A crystal with a chosen density of states near the Fermi level among crystals of space group P6_3/mmc that contain indium

I ask which of 8 crystals of space group P6_3/mmc that contain indium has a density of states near the Fermi level of 0.447 states/eV per atom, within 0.008 states/eV per atom, and calculate the density of states near the Fermi level for one candidate at a time with WC in SIESTA 5.4.2. From earlier calculations, the candidates have the volumes per atom shown here.

| candidate | volume per atom (Å³) |
|---|---|
| Ti2InC | 14.84 |
| Sc2In | 22.46 |
| Zr2InC | 18.06 |
| In | 25.82 |
| Hf2InC | 17.33 |
| InCu2 | 14.77 |
| Ta2InC | 15.41 |
| InAu2 | 18.66 |

Earlier results for crystals of space group P6_3/mmc that contain indium show that those with a larger volume per atom mostly have a higher density of states near the Fermi level, and I use this to guide the choice.

For InCu2, the first candidate, the result is 0.183 states/eV per atom.

That is too low, so I turn to a crystal with a larger volume per atom: Hf2InC, whose volume per atom is 17.33 Å³. It gives 0.246 states/eV per atom.

A linear estimate from the last two results places the target near a volume per atom of 25.50 Å³. The closest remaining candidate is In (25.82 Å³). It gives 0.448 states/eV per atom.

The search is complete after three runs, since this is the crystal sought.